The task is to find the strain along [11-20] under uniaxial stress at which Co4Si3Ge (R3) has a volume per atom of 10.928 Å³, to within 0.007 Å³. Calculations with PBEsol, performed in GPAW, provide the answer. Runs are available at -1, 0, +1 and +2 % and at no other settings.

A first calculation is made at +1 %. The result is 11.021 Å³.
The value obtained so far is too high. Since stretching a crystal usually gives it more volume, the next run uses 0 %, which gives 10.972 Å³.
According to a straight line through the last two points, the target lies at roughly −0.9 %. At −1 %, the nearest available setting, the value is 10.925 Å³.
With this value the target of 10.928 Å³ is met within the tolerance, and the search is finished.

The following table records each of the preceding runs, arranged in the order in which they were made.

```
strain (%)  volume per atom (Å³)
1                         11.021
0                         10.972
−1                        10.925
```